### Finding the biaxial strain in the (111) plane that gives Ba2ZrPbO6 (Fm-3m) a chosen density

Which biaxial strain in the (111) plane gives Ba2ZrPbO6 (Fm-3m) a density of 7.199 g/cm³? A deviation of up to 0.010 g/cm³ is accepted. The density is calculated with r2SCAN in VASP. The choice of setting is limited to -1.5, -0.75, 0, +0.75 and +1.5 %.

The first run, at 0 %, gives 7.264 g/cm³. So far the result is too high. We know that stretching a crystal usually lowers its density. That points to +1.5 %, which gives 7.128 g/cm³.

By a linear estimate, the target lies at about +0.72 %. The closest available setting is +0.75 %, and it gives 7.196 g/cm³. This is within the tolerance. The search ends.